Among 9 point defects in crystals that contain germanium, one with a maximum gap near the Fermi level of 0.925 eV, within 0.100 eV, is sought. Calculations use r2SCAN in the unnamed plane-wave code, one candidate per run.

The candidates and their distances to the site's neighbours, from earlier calculations:

```
candidate   crystal structure                      defect  mean distance to neighbours (Å)
ZrHfSiGeO8                I-4  Ta-doped, cell of 48 atoms                            2.178
Si15Ge                     Cm  Al-doped, cell of 48 atoms                            2.458
Si5Ge3                    R3m  Al-doped, cell of 32 atoms                            2.432
Mg2GeO4                spinel  Cd-doped, cell of 56 atoms                            2.225
MgGeP2                 Pna2_1  Si-doped, cell of 32 atoms                            2.259
SiGe3O8                    C2                    8.33% Bi                            2.100
Hf3Ge3N8                 Imm2                     3.12% C                            2.165
LiGe2N3                Cmc2_1   O-doped, cell of 36 atoms                            1.869
CdCu2GeS4              Pmn2_1  Bi-doped, cell of 32 atoms                            2.622
```

In earlier results for point defects in crystals that contain germanium, the distance to the site's neighbours and the maximum gap near the Fermi level mostly move in opposite directions. A candidate with a larger distance to the site's neighbours is therefore expected to have a smaller maximum gap near the Fermi level. Candidate one, Cd-doped Mg2GeO4, yields 3.565 eV. The result is above target. Next is Bi-doped CdCu2GeS4, with a larger distance to the site's neighbours of 2.622 Å, giving 0.909 eV. With this result inside the tolerance, this crystal is the answer. The search ends.